Among 11 films with (001) faces, we look for one whose electron affinity is 4.57 eV, to within 0.10 eV. Each candidate is calculated separately with PBE, using GPAW. The table below summarizes the band gap of each candidate, taken from earlier calculations.

| candidate | crystal structure | film | band gap (eV) |
|---|---|---|---|
| CsGaS2(001) | C2/c | 5.5 Å | 2.771 |
| Ag2SO4(001) | Fddd | 6.1 Å | 1.709 |
| KNaSe(001) | Pnma | 8.8 Å | 1.773 |
| RuP4(001) | P-1 | 11.7 Å | 0.247 |
| Si2Ge(001) | C2/c | 9.7 Å, H-capped | 0.829 |
| TiCu4S4(001) | I-42m | 5.3 Å | 0.708 |
| AgCl(001) | rock salt | 8.4 Å | 1.147 |
| ZrSnO4(001) | I4_1/amd | 3.4 Å | 0.898 |
| TiS2(001) | Fd-3m | 4.8 Å | 0.750 |
| Co2SbAsS2(001) | P2_1 | 17.2 Å | 0.300 |
| ZrTiO4(001) | P2_1 | 10.3 Å | 2.669 |

Earlier results for films with (001) faces show that those with a larger band gap mostly have a smaller electron affinity. We use this to guide the choice of candidates. We begin with Si2Ge(001), which gives 3.72 eV. Since the value is too low, the next candidate should have a smaller band gap. We take Co2SbAsS2(001), with 0.300 eV, which gives 4.51 eV. With this, the target of 4.57 eV is met, and the search among the crystals ends.